The density of InSe (R3m) should come to 4.70 g/cm³, within 0.04 g/cm³. I searched for the share of Se replaced by S that does this, using MACE-MPA-0+D3(BJ) in MACE 0.3.16. Keep in mind that the settings are limited to 0, 25, 50, 75 and 100 %.

The starting point was 50 %, which gave 4.92 g/cm³. That was above the target, and one run can't show the direction. A second run at 0 % gave 5.33 g/cm³. A straight line through the last two runs reaches the target at about 77 %. The nearest available setting is 75 %. It gave 4.72 g/cm³. This lies within the tolerance of the target. The search took three runs.

The table below lists every run in order.

```
share replaced (%)	density (g/cm³)
50	4.92
0	5.33
75	4.72
```